# Finding the share of Cd replaced by Sr at which CdO (rock salt) reaches a target volume per atom

Calculations with PET-OMAD-S in UPET were used to determine the share of Cd replaced by Sr at which CdO (rock salt) attains a volume per atom of 13.77 Å³, within 0.20 Å³. Only the settings 0, 25, 50, 75 and 100 % are accessible in the present set of runs.

Starting from 50 %, we obtain 14.84 Å³.
To establish a direction after this too-high value, we calculated at 25 %, obtaining 13.87 Å³.
No further settings were tried, as this value falls within the tolerance. The search thus required two runs.